Target: a density of 6.48 g/cm³ for Ti3Nb2C2N3 (Imm2), within 0.01 g/cm³. Setting: biaxial strain in the (001) plane. Method: MACE-MPA-0 in MACE. The available settings are limited to -2.25, -1.5, -0.75 and 0 %.

The search opens with a run at −2.25 %. The result is 6.54 g/cm³. The value so far is too high. Since stretching a crystal usually lowers its density, the next run uses −0.75 %, which gives 6.42 g/cm³. By a linear estimate from the last two points, the target sits at about −1.50 %. The run at −1.5 %, the closest available, gives 6.48 g/cm³. The run at −1.5 % gives 6.48 g/cm³ and meets the target. The search took three runs in total.